## Identifying a crystal with the required volume per atom among crystals of four elements

Calculations with r2SCAN in VASP are carried out on 16 crystals of four elements, one at a time, to find one with a volume per atom of 16.7 Å³, within 0.7 Å³. Each candidate is listed below together with its mean atomic mass, which is already known.

| candidate | structure | mean atomic mass (u) |
|---|---|---|
| Hf2WSiO8 | Pm | 58.07 |
| NbAlWC | P6_3mc | 78.93 |
| Zn6Al3GaO12 | Cm | 33.41 |
| Sc2AlGaSe6 | Cm | 66.04 |
| Zr7HfC5N3 | Cm | 57.45 |
| LaFe2BiO6 | R-3 | 55.56 |
| NaAlTeS | Pmm2 | 52.41 |
| Hf8Al4CN3 | P-3m1 | 99.37 |
| Co2PdRu2Si10 | R3m | 47.15 |
| HgSnH2O4 | Pmc2_1 | 48.16 |
| MgCd3TeSe3 | P3m1 | 90.76 |
| MgHf2ZnO6 | R3 | 54.27 |
| GaHgSbS | R3m | 106.03 |
| Ta4SnPbC4 | P3m1 | 109.78 |
| HfTa2NbC4 | Pmm2 | 85.17 |
| MgNbVO6 | Cm | 29.35 |

Previous calculations on crystals of four elements show a tendency for the volume per atom to be larger when the mean atomic mass is higher. This tendency informs the choice of the next candidate.

The search begins with Hf2WSiO8. Its volume per atom is calculated to be 11.0 Å³. As the result is too low, a candidate with a higher mean atomic mass is taken next. For NbAlWC (78.93 u), the calculation gives 13.8 Å³. On a linear estimate from the last two results, the target corresponds to a mean atomic mass of about 100.53 u. The candidate nearest to this is Hf8Al4CN3, at 99.37 u, and the calculation gives 15.8 Å³. From the last two results, a linear estimate indicates a mean atomic mass of approximately 108.57 u. The next candidate is therefore Ta4SnPbC4 (109.78 u), with the result 16.7 Å³. This is the crystal that was sought, and the search concludes here.